We have 8 crystals that contain tin to choose from. We want one with a refractive index at 193 nm of 0.93, give or take 0.02. Each candidate is calculated in turn with r2SCAN in VASP 6.6.1.

Earlier calculations give the band gap of each candidate. Here they are.

| candidate | band gap (eV) |
|---|---|
| HgSnSe (Cmme) | 0.0 |
| TaAlSn2O6 (Fm-3m) | 2.2 |
| GeSnO4 (I-4) | 3.4 |
| SiSn6O8 (F-43m) | 1.7 |
| Ca3SnO (Pm-3m) | 0.2 |
| ZnBeSn2As4 (I-42m) | 0.5 |
| TiSnCl6 (Fm-3m) | 1.7 |
| MgAg2SnSe4 (I-4) | 0.7 |

Among crystals that contain tin, a larger band gap mostly goes with a higher refractive index at 193 nm, according to earlier results. That helps us pick the next candidate. First up is SiSn6O8, with a refractive index at 193 nm of 1.61. We are above the target. So we look for a smaller band gap. HgSnSe, at 0.0 eV, gives 0.93. That is close enough to 0.93. This crystal is the one we wanted.